### Setting the density of HgSnPb2Te4 (P4/mmm) by varying the biaxial strain in the (110) plane

We determine the biaxial strain in the (110) plane at which HgSnPb2Te4 (P4/mmm) has a density of 7.61 g/cm³. The tolerance is 0.03 g/cm³. Calculations use PET-MAD-S 1.6 as implemented in UPET. Calculations are available only at 0, +1.5, +3 and +4.5 %.

The initial setting is 0 %. It yields 7.82 g/cm³. The current result is too high. It is known that stretching a crystal usually lowers its density. This points to +3 %, which yields 7.44 g/cm³. A linear estimate places the target near +1.7 %. The closest available setting is +1.5 %. The run gives 7.63 g/cm³. The target, 7.61 g/cm³, is thus met within the tolerance. In total the search took three runs.